Calculations with rigid-ion Morse in LAMMPS are used to find the biaxial strain in the (100) plane for which ZrSiO4 (I4_1/amd) attains a volume per atom of 11.161 Å³, to within 0.010 Å³. The settings considered here are restricted to 0, +0.5, +1 and +1.5 %.

At 0 %, a value of 10.916 Å³ is obtained. It is known that stretching a crystal usually gives it more volume. With the current value too low, the calculation was therefore repeated at +1 %, which yielded 11.083 Å³. From a straight line through the two most recent results, the target is expected at about +1.47 %. The run is made at +1.5 %, the nearest available setting, and gives 11.165 Å³. The result is therefore sufficiently close to the target of 11.161 Å³, and no further runs were needed.